Lattice parameter b of YScAlN3 (C2/m) as a function of pressure

The pressure is varied until the lattice parameter b of YScAlN3 (C2/m) equals 3.2090 Å to within 0.0020 Å. Each run is a calculation with PET-OMAD-S in UPET. The set of admissible settings is restricted to 0, 1.5, 3 and 6 GPa.

A first calculation is carried out at 3 GPa. It gives 3.2010 Å.
The present value is too low. As pressure usually shortens the lattice parameters, the appropriate next setting is 1.5 GPa. The calculation at this setting gives 3.2103 Å.
The result matches the target within the tolerance, and the workflow stops after two runs.